### A search of crystals of two elements for a given shear modulus

The search covers 11 crystals of two elements for a shear modulus of 143.5 GPa ± 4.0 GPa. Each candidate is calculated separately with PET-OMAD-S in UPET. For each candidate, the volume per atom is available from earlier calculations. The values are as follows.

| candidate | structure | volume per atom (Å³) |
|---|---|---|
| TaW7 | Im-3m | 15.904 |
| NiRu3 | P-6m2 | 12.718 |
| TaC | P6_3/mmc | 12.921 |
| ZnAu3 | Cu3Au type | 16.128 |
| VPt | Pmma | 13.761 |
| WC | WC type | 10.316 |
| SrF2 | fluorite | 15.902 |
| AuPd4 | R-3m | 15.015 |
| CrSi2 | P6_222 | 11.597 |
| WMo | P4/mmm | 15.522 |
| Cu2Au | cubic Laves | 13.110 |

Among crystals of two elements, a larger volume per atom has mostly gone with a lower shear modulus in earlier results. The search uses this to choose candidates.

AuPd4 is calculated first and gives 37.1 GPa.

CrSi2 follows, chosen for its smaller volume per atom of 11.597 Å³. Result: 142.2 GPa.

The target is met within the tolerance, and this crystal ends the search.